**Dependence of the density of Re3WB8 (Imm2) on biaxial strain in the (001) plane**

Calculations with PBEsol in GPAW 26.7.0 are used to identify the biaxial strain in the (001) plane that brings the density of Re3WB8 (Imm2) to 12.863 g/cm³, within 0.030 g/cm³. The set of permitted settings comprises -1.2, 0, +1.2 and +2.4 % and nothing beyond these.

The first run, at 0 %, gives 12.620 g/cm³. It is known that stretching a crystal usually lowers its density. As the value at this stage is too low, the search proceeds to -1.2 %, which gives 12.848 g/cm³. The value falls within the accepted tolerance, which brings the search to an end after two runs.